The search covers 12 crystals of space group P4/mmm, looking for an elastic constant C44 of 138.6 GPa within 5.0 GPa, and each candidate is calculated individually with MACE-MPA-0 in MACE 0.3.16.

Earlier calculations already give the volume per atom for every candidate, as listed here:

```
candidate  volume per atom (Å³)
TiVC2                      9.48
Mg2AgPt                   17.20
CdSnSeS                   24.38
TiZnCo6C2                 10.40
MnFe2Pt9                  15.06
LaPbB12                   10.54
GaAu5P                    18.25
Li6BrClO2                 12.41
LiGaO2                     8.67
HfSnPb2O6                 14.15
TaAlPb2O6                 12.71
Ti2GeSnO6                 12.02
```

Earlier results for crystals of space group P4/mmm show that those with a larger volume per atom mostly have a lower elastic constant C44, which helps guide the choice of the next candidate.

The first candidate is GaAu5P, and its elastic constant C44 comes out at 7.7 GPa. Being too low, this calls for a candidate with a volume per atom that is smaller. LiGaO2, at 8.67 Å³, gives 138.9 GPa. Since this meets the target value 138.6 GPa, the search is finished.